### Identification of a crystal with a given minimum direct gap among sheets that contain hafnium

For 13 sheets that contain hafnium, the minimum direct gap is not yet known. The crystal that reaches 2.4 eV, within 0.1 eV, is located by calculating the candidates successively with PBE in GPAW.

The mean nearest-neighbour distance of each candidate, known from earlier calculations, is listed in the table below.

\begin{tabular}{lr}
\hline
candidate & mean nearest-neighbour distance (Å) \\
\hline
Hf2TiSeS5 & 2.50 \\
Hf2BrN2F & 2.30 \\
ZrHfI2N2 & 2.46 \\
Zr3HfS8 & 2.56 \\
HfSnSe2S2 & 2.61 \\
ZrHfTe2Se2 & 2.76 \\
ZrHf2SeS5 & 2.57 \\
ZrHf3Te4Se4 & 2.75 \\
Hf2BrN2Cl & 2.37 \\
ZrHfTiS6 & 2.48 \\
ZrHf2TiS8 & 2.51 \\
HfBrN & 2.35 \\
Hf2SeS3 & 2.58 \\
\hline
\end{tabular}

For sheets that contain hafnium, previous results indicate that the minimum direct gap is mostly smaller where the mean nearest-neighbour distance is larger. The choice of the next candidate is based on this trend.

The first candidate is ZrHf2SeS5, for which the minimum direct gap comes out as 1.1 eV. A smaller mean nearest-neighbour distance is called for, as the last value was too low. For HfBrN, with a mean nearest-neighbour distance of 2.35 Å, the calculation gives 2.1 eV. Since the value is too low, Hf2BrN2F is calculated next, its mean nearest-neighbour distance (2.30 Å) being smaller. The result is 2.5 eV. The target is reached by Hf2BrN2F, with 2.5 eV. A total of three runs was needed.